Using PBEsol in VASP 6.6.1, I searched for the biaxial strain in the (11-20) plane at which ZnTe (P6_422) has a minimum direct gap of 0.318 eV, within 0.007 eV. My runs can be set up at -3.6, -2.4, -1.2 and 0 % and nowhere else.

A first calculation at 0 % gives 0.451 eV. My first run used a setting at one end of the range, and its value came out too high. That leaves only the settings on one side, so I ran -2.4 % next. It gives 0.383 eV. That was the right direction, but not far enough. The next run, at -3.6 %, gives 0.320 eV. That result lies close enough to the target of 0.318 eV, and the search stops after three runs.